Finding the strain along [11-20] under uniaxial stress that gives Zr10AlSnPb6 (P-31m) a chosen volume per atom

In this example we want to find the strain along [11-20] under uniaxial stress at which the volume per atom of Zr10AlSnPb6 (P-31m) comes to 22.278 Å³, within 0.010 Å³. We answer this with calculations using PBEsol in VASP. Only 0, +0.75, +1.5 and +2.25 % are available as settings for the runs, and any answer must be chosen from among them.

Our first calculation, at +1.5 %, yields 22.189 Å³.

Because the current value is too low, we need to push it the other way. Here a basic physical fact helps: stretching a crystal usually gives it more volume. Following it, we choose +2.25 % and obtain 22.278 Å³. This is close enough to 22.278 Å³ to count as a match, so no further runs are needed. In total we made two runs.